For Cs2Au2Br5Cl (Fmm2), the minimum direct gap should come to 0.861 eV, within 0.020 eV. Calculations with PBE in VASP 6.6.1 determine the biaxial strain in the (001) plane needed. Calculations are available only at the following settings: -1.5, 0, +1.5 and +3 %.

A first calculation at 0 % yields 0.817 eV. The value is below the target, but the direction is not yet known, so we try +3 %. This gives 0.979 eV. From the last two runs, a linear estimate gives about +0.8 %. The closest available setting, +1.5 %, yields 0.911 eV. The search ends without a match. Settings 0 % and +1.5 % are neighbours, and their results enclose the target of 0.861 eV, yet both miss the tolerance. Closest is 0 % at 0.817 eV. Linear interpolation places the target near +0.7 %.